## Searching among crystals that contain silicon for a target transverse speed of sound

Which of 10 crystals that contain silicon has a transverse speed of sound of 4.171 km/s, within 0.040 km/s, is settled here by calculating the candidates one after another with PBEsol in VASP. Already known for all candidates, the mean atomic mass is collected in the table below.

```
candidate           mean atomic mass (u)
ScTaSiGeO8 (I-4m2)                  37.9
TiPtSi (Pnma)                       90.3
Si7Sn (Amm2)                        39.4
HfSiO4 (I4_1/amd)                   45.1
Ti2Si3C5 (R3m)                      24.0
Hf2AlSi2 (Immm)                     88.0
SiO2 (Ima2)                         20.0
SnSiO4 (I4_1/a)                     35.1
OsSi (CsCl type)                   109.2
CdAg2SiS4 (I-42m)                   60.6
```

The choice of the next candidate draws on earlier results for crystals that contain silicon: there, a higher mean atomic mass mostly accompanies a lower transverse speed of sound. First, Ti2Si3C5 is calculated, giving a transverse speed of sound of 4.681 km/s. Next comes HfSiO4, chosen for its higher mean atomic mass of 45.1 u because the last result was too high, and it yields 3.982 km/s. The last two results, joined by a straight line, point to a mean atomic mass of about 39.4 u. With 39.4 u, Si7Sn comes closest of the remaining candidates. Its result is 4.170 km/s. The tolerance is satisfied, which identifies this crystal as the one the search was looking for.